Which biaxial strain in its plane gives NbSn2BiO6 (single layer) a band gap of 2.702 eV, to within 0.010 eV? PBEsol runs in GPAW settle this. Runs are possible only at the following settings: 0, +0.8, +1.6 and +3.2 %.

First run: +1.6 %, giving 2.600 eV.
This is too low, and one run does not show which way to go. A second run at 0 % gives 2.709 eV.
That is within the tolerance. The search stops here, after two runs.